A target volume per atom among crystals of space group F-43m

I look for a volume per atom of 17.646 Å³, within 0.300 Å³, among 11 crystals of space group F-43m. The calculations are done with PBEsol in Quantum ESPRESSO 7.5, one crystal at a time. For every candidate the mean atomic mass is known in advance, as the following table shows.

| candidate | mean atomic mass (u) |
|---|---|
| ZrHfAlPd | 101 |
| WTeS | 114 |
| Mn2NiSi | 49 |
| CaLiAlCu | 34 |
| CoCuRh4O8 | 47 |
| Ni2AgSn | 86 |
| CaLiAlAg | 45 |
| TiSi4GeN8 | 25 |
| CdPtRhBi | 155 |
| KLiTaNbO6 | 42 |
| CaTiSnPbO6 | 51 |

I rely on a pattern seen earlier for crystals of space group F-43m: those with a higher mean atomic mass mostly show a larger volume per atom. For WTeS, the first candidate, I find 21.854 Å³. Since the value lies above the target, I choose a crystal with a lower mean atomic mass. This is Ni2AgSn (86 u), which gives 14.339 Å³. A linear estimate from the last two runs gives a mean atomic mass of about 98 u. The closest candidate still available is ZrHfAlPd, at 101 u, and it comes out at 17.822 Å³. This is near enough to 17.646 Å³, and I take this crystal as the one sought.